Using r2SCAN in VASP 6.6.1, we look for the pressure at which Si2GeN4 (R3m) has a density of 5.24 g/cm³, give or take 0.01 g/cm³. Calculations are only available at the following settings: 0, 4, 8 and 16 GPa.

The starting point is 4 GPa, with a result of 5.05 g/cm³. So far the result is too low. We know that pressure raises the density, and that points the search toward 8 GPa. The run with 8 GPa gave 5.12 g/cm³.

A linear estimate based on the last two runs gives about 14.9 GPa. The closest available choice is 16 GPa, which yields 5.24 g/cm³. With that, the result is within the tolerance and the search is done.